The mean nearest-neighbour distance of Zn3SO2 (Cmc2_1) depends on the biaxial strain in the (001) plane. The aim is a value of 2.0738 Å, within 0.0008 Å. The runs use PBE in VASP. Calculations are available only at 0, +0.5, +1 and +1.5 %.

The starting point is 0 %. There the value is 2.0712 Å. A result that is too low calls for a change of setting. The change is chosen because stretching a crystal usually moves its atoms apart. +1 % is taken next. It yields 2.0795 Å. A straight line through the last two runs reaches the target at about +0.31 %. The nearest available setting is +0.5 %. It gives 2.0753 Å. Settings 0 % and +0.5 % are neighbours. One result lies above 2.0738 Å, the other below it. Both are outside the tolerance. The closer result belongs to +0.5 % and is 2.0753 Å. A linear estimate places the target at about +0.32 %.